### Finding the biaxial strain in the (001) plane that gives TaC (rock salt) the wanted Fermi velocity

Task: find the biaxial strain in the (001) plane at which the Fermi velocity of TaC (rock salt) reaches 10.068 ×10⁵ m/s, within 0.010 ×10⁵ m/s. Each trial is a PBE calculation in CP2K. For this exercise, the available settings are limited to -3, -2, -1 and 0 %.

We start at 0 % and obtain 9.868 ×10⁵ m/s. Since the starting setting was an extreme one and its result came out too low, the search can only move in one direction. Trying −2 % gives 10.067 ×10⁵ m/s. Since this is within the tolerance, no further runs are needed. In total the search took two runs.